Which of 10 crystals of four elements has a Debye temperature of 159.0 K, within 10.0 K? We answer this by calculating the Debye temperature of one candidate after another with PET-MAD-S 1.6 in UPET 0.3.1.

The mean atomic mass of each candidate is already known and is listed below.

| candidate | structure | mean atomic mass (u) |
|---|---|---|
| AlGaBiSb | Pmm2 | 106.9 |
| ZrHf2TiN4 | Pmm2 | 69.0 |
| GaIn3Sb2P2 | Fmm2 | 90.0 |
| Zr3TiPt4Si4 | Pm | 101.2 |
| CdHgTeS | P3m1 | 118.2 |
| Hf3Ti3CN5 | P2/m | 63.4 |
| SnPb3Te2Se2 | R3m | 144.2 |
| Al2GaSb2As | I-4m2 | 73.7 |
| Ga3SbAsP | Cm | 72.8 |
| In3SbAsN | Cm | 92.5 |

The choice of candidates follows a trend from earlier results for crystals of four elements: a higher mean atomic mass mostly comes with a lower Debye temperature.

As the first candidate, Al2GaSb2As has a Debye temperature of 294.1 K. To lower the result, we select Zr3TiPt4Si4, with a higher mean atomic mass of 101.2 u. Its value is 372.3 K. The value for Zr3TiPt4Si4 lies further from the target than expected from the mean atomic mass. This shows that the mean atomic mass is not all that counts. The search proceeds. Being above the target, the result calls for a higher mean atomic mass. The next candidate, CdHgTeS at 118.2 u, gives 152.4 K. This crystal is therefore the one sought, found after three runs.